To find the strain along [0001] under uniaxial stress that brings the uniaxial stress of InAlN2 (P3m1) to -1.47 GPa within 0.30 GPa, runs with LDA in Quantum ESPRESSO are made at several settings. Runs could be performed at -1, -0.5, +0.5 and +1 % and at no other settings.

To begin with, a run at +0.5 % gives 1.52 GPa.

Here the value was too high, and more stretching needs more tensile stress. The next setting chosen on that basis was -1 %, giving -2.99 GPa.

Drawing a straight line through the last two results puts the target near -0.49 %, so the next run is at -0.5 %, the closest setting available. It gives -1.50 GPa.

Since this is within the tolerance of the target value, the search was complete after three runs.